**Tuning the density of BN (wurtzite) by biaxial strain in the (0001) plane**

This section asks which biaxial strain in the (0001) plane gives BN (wurtzite) a density of 3.31 g/cm³, within 0.01 g/cm³, and answers it with PET-MAD-S 1.6 calculations in UPET. Calculations can be done at 0, +1, +2 and +3 % and at no other setting.

The first value, obtained at 0 %, is 3.50 g/cm³. It is known that stretching a crystal usually lowers its density. With the current value too high, the search continues at +2 %, which yields 3.37 g/cm³. By a linear estimate from the last two runs, the target lies at about +2.9 %. The next run is at +3 %, the nearest available setting, and gives 3.31 g/cm³. With this value the target of 3.31 g/cm³ is met, and no further run is needed.